Calculations with PBEsol in the unnamed code were performed for one candidate at a time, to identify which of 9 point defects in crystals that contain titanium has a defect formation energy of 5.3 eV within 0.4 eV.

The table below lists the outward shift of the neighbours of each candidate as known from earlier calculations.

| candidate | crystal structure | defect | mean outward shift of neighbours (Å) |
|---|---|---|---|
| HfTiSi4 | P2_1/m | Hf-on-Ti antisite, cell of 24 atoms | 0.042 |
| Ti2FeCuO6 | R3 | Cu vacancy, cell of 39 atoms | 0.102 |
| TiTa2Nb2N5 | I4/mmm | N vacancy (next to 2 Ta and 4 Ti), cell of 49 atoms | 0.062 |
| TiTaNb2C4 | P2/m | Nb-on-Ti antisite, cell of 32 atoms | 0.025 |
| Ba2TiSnO6 | Amm2 | Sn vacancy, cell of 39 atoms | 0.119 |
| Zr2HfTiO8 | C222 | Zr vacancy, cell of 35 atoms | 0.233 |
| Ti5Al2C3 | R-3m | C vacancy (site 1 of 2), cell of 39 atoms | 0.062 |
| TiMoN2 | C2/m | N vacancy (next to 4 Mo and 2 Ti), cell of 31 atoms | 0.053 |
| LaTiGe2 | Cmcm | La-on-Ti antisite, cell of 32 atoms | 0.135 |

Among point defects in crystals that contain titanium, a larger outward shift of the neighbours has mostly gone with a higher defect formation energy in earlier results, and the selection was made accordingly. For the Hf-on-Ti antisite in HfTiSi4, the first candidate, the calculated defect formation energy is 0.0 eV. The value lies below the target. The La-on-Ti antisite in LaTiGe2, whose outward shift of the neighbours is larger at 0.135 Å, was calculated next and gives 1.6 eV. The result is too low. The next candidate, the Zr vacancy in Zr2HfTiO8, has a larger outward shift of the neighbours (0.233 Å) and gives 17.1 eV. The search ended without a match. From the results obtained and the selection rule, the target crystal is expected to have an outward shift of the neighbours between 0.135 Å and 0.233 Å, but none of the untried candidates falls in this interval. The closest value was obtained for the La-on-Ti antisite in LaTiGe2, at 1.6 eV.